Candidates from a set of 11 crystals of space group Fmm2 that contain germanium are calculated in turn, with MACE-MPA-0 in MACE 0.3.16, until one has a maximum zone-centre phonon frequency without LO shift within 4 cm⁻¹ of 399 cm⁻¹.

For each candidate, the bulk modulus is already available from previous calculations.

| candidate | bulk modulus (GPa) |
|---|---|
| Ta10Si3Ge3 | 251 |
| W5Si9Ge | 298 |
| W3SiGe5 | 182 |
| Ta10SiGe5 | 247 |
| Ta3Si4Ge2 | 164 |
| W3Si5Ge | 288 |
| Mo10Si3Ge3 | 240 |
| W3Si4Ge2 | 255 |
| Mo3Si4Ge2 | 213 |
| W5Si7Ge3 | 260 |
| WSiGe | 227 |

Among crystals of space group Fmm2 that contain germanium, a higher bulk modulus has mostly gone with a higher maximum zone-centre phonon frequency without LO shift in earlier results. The choice of candidates follows this.

WSiGe is calculated first and gives a maximum zone-centre phonon frequency without LO shift of 334 cm⁻¹.

The result falls short of the target. The next candidate should have a higher bulk modulus, and W5Si9Ge, at 298 GPa, is chosen. It yields 400 cm⁻¹.

The target was 399 cm⁻¹. This crystal meets it within the tolerance, so the search stops here.